## Progress report: searching crystals of space group R-3m for a chosen volume per atom

Which of the 9 crystals of space group R-3m reaches a volume per atom of 21.82 Å³, within 0.80 Å³? We answer this by calculating candidates one at a time with PBE+D3(BJ) in VASP. The candidates and their known mean atomic mass are listed in the table.

```
candidate,mean atomic mass (u)
MgAl2Se2S2,42.90
ScAgBr4,78.74
CoNiO4,30.27
MgZnO2,30.42
Bi4Se3,153.26
Mo4Te3,109.51
PbBi6Te10,161.00
MgIn2Se4,81.40
As8Se9,77.07
```

Within crystals of space group R-3m, earlier results link a higher mean atomic mass to a larger volume per atom in most cases. This relation shapes the choice of candidates.

1. A first run for MgIn2Se4 yields 27.04 Å³.
2. That is too high, so the next candidate should have a lower mean atomic mass. We chose MgZnO2, whose mean atomic mass is 30.42 u, and it gives 9.61 Å³.
3. From a linear estimate through the last two points, the target corresponds to a mean atomic mass near 66.13 u. The closest candidate left is As8Se9, at 77.07 u, which yields 22.14 Å³.

This crystal is the one we were looking for, so the search stops here.